We searched among 10 crystals that contain indium for one with a minimum direct gap of 2.421 eV, within 0.100 eV, calculating the minimum direct gap of one candidate at a time with HSE06+D3(BJ) in the unnamed plane-wave code. All crystal structures had been relaxed beforehand with PBE. The table below listed the candidates with their mean atomic mass, which was known before the search began.

| candidate | mean atomic mass (u) |
|---|---|
| GaIn2As2P (P3m1) | 80.0 |
| In7Sb3As3P (P1) | 101.8 |
| ScInN2 (R-3m) | 46.9 |
| Sc4AlInN6 (C2/m) | 33.8 |
| GaInO3 (P6_3/mmc) | 46.5 |
| AlInAs2 (R3m) | 72.9 |
| InAlSb2 (R3m) | 96.3 |
| InCuO2 (R-3m) | 52.6 |
| ScInCdO4 (R3m) | 48.0 |
| YSc2InN4 (R3m) | 43.7 |

Among crystals that contain indium, earlier results showed that the minimum direct gap was mostly smaller where the mean atomic mass was higher. The search followed this trend. We began with GaInO3 and obtained 3.127 eV. The last value exceeded the target, so InCuO2, with its higher mean atomic mass of 52.6 u, was calculated next, giving 2.408 eV. This crystal met the target within the tolerance, and the search ended after two runs.